At which biaxial strain in the (0001) plane does CrSe2 (P6_3/mmc) have a volume per atom of 19.09 Å³, within 0.05 Å³? We answer this question with rev-vdW-DF2 calculations in VASP 6.6.1. We can only run the calculations at -2, -1, 0, +1 and +2 %.

At 0 %, our first run yields 18.79 Å³.

The current value is too low, and stretching a crystal usually gives it more volume. The next setting is therefore +2 %. It returns 19.33 Å³.

The last two runs suggest, by a straight line, that the target lies at about +1.1 %. We therefore run at +1 %, the closest available choice, and get 19.06 Å³.

Since the value is within the tolerance, the search ends.

To keep track of the steps, the table below sets out every run in the order in which it happens.

| strain (%) | volume per atom (Å³) |
|---|---|
| 0 | 18.79 |
| 2 | 19.33 |
| 1 | 19.06 |